The aim here is a density of 9.624 g/cm³ for HfTiPb2O6 (I4mm), accurate to 0.020 g/cm³, and the setting to vary is the pressure. All runs use r2SCAN in the unnamed code. We should keep in mind that runs can only be made at the following settings: 0, 2.5, 5 and 7.5 GPa.

Starting at 0 GPa, we find 9.145 g/cm³.
The value so far is too low. Since pressure raises the density, the next setting should lie on the side this indicates, and so we take 2.5 GPa, which gives 9.325 g/cm³.
The straight line through the two most recent results crosses the target close to 6.7 GPa. So we run at 7.5 GPa, the nearest setting, and get 9.613 g/cm³.
With this the target of 9.624 g/cm³ is reached within the tolerance, and the search ends after three runs.

It helps to have the runs side by side, so here they are in the order in which they were performed.

| pressure (GPa) | density (g/cm³) |
|---|---|
| 0 | 9.145 |
| 2.5 | 9.325 |
| 7.5 | 9.613 |